## CrPO4 (Cmcm): setting the strain normal to the plane by biaxial strain in the (001) plane

At which biaxial strain in the (001) plane does the strain normal to the plane of CrPO4 (Cmcm) reach 2.54 %, within 0.30 %? We answer this with PBEsol calculations in VASP. Settings available for runs: -3, -1.5, +1.5 and +3 %. Intermediate values are not covered.

Starting at +3 %, the result is -2.40 %. A crystal that is stretched in a plane usually gets thinner across it. With the value so far too low, the search continues at +1.5 %, which yields -1.25 %. A straight line through the two latest runs hits the target near -3.4 %, so the next run is at -3 %. It gives 2.72 %. With this result inside the tolerance, the search is complete.